The aim is to find which of 13 crystals that contain titanium has a minimum direct gap of 0.8 eV, within 0.1 eV. The minimum direct gap is calculated for one candidate at a time with PBE in GPAW.

Values of formation energy from earlier calculations are available for all candidates and are given below.

```json
[
  {"candidate": "Ti2PdPtSiGe (Pmm2)", "formation energy (eV/atom)": -0.7601},
  {"candidate": "CaTiSeO2 (P4/mmm)", "formation energy (eV/atom)": -2.2808},
  {"candidate": "SrTi2SnO6 (P4mm)", "formation energy (eV/atom)": -2.6622},
  {"candidate": "Sr2HfTiO6 (P4/m)", "formation energy (eV/atom)": -3.1972},
  {"candidate": "TiGe3O8 (Immm)", "formation energy (eV/atom)": -1.9256},
  {"candidate": "Ba2ZrTiO6 (Fm-3m)", "formation energy (eV/atom)": -3.1745},
  {"candidate": "NaLaTi2O6 (P4/mmm)", "formation energy (eV/atom)": -3.0153},
  {"candidate": "SrTi2SnO6 (P4/mmm)", "formation energy (eV/atom)": -2.6397},
  {"candidate": "Li5TiP3 (C2/c)", "formation energy (eV/atom)": -0.7835},
  {"candidate": "HfTi2Pb3O9 (P4mm)", "formation energy (eV/atom)": -2.3429},
  {"candidate": "Ba3HfTi2O9 (Cmmm)", "formation energy (eV/atom)": -3.1334},
  {"candidate": "TiPb3F10 (Pmmm)", "formation energy (eV/atom)": -2.5510},
  {"candidate": "SrTi2PbO6 (Fm-3m)", "formation energy (eV/atom)": -2.6880}
]
```

In selecting candidates, use was made of the observation that crystals that contain titanium with a higher formation energy mostly have a smaller minimum direct gap, according to earlier results.

1. Starting with TiPb3F10, the calculated value is 2.0 eV.
2. The value exceeds the target. The next candidate therefore has a higher formation energy: Li5TiP3, at -0.7835 eV/atom, which gives 0.8 eV.

As the result lies within the tolerance, the search ended with this crystal.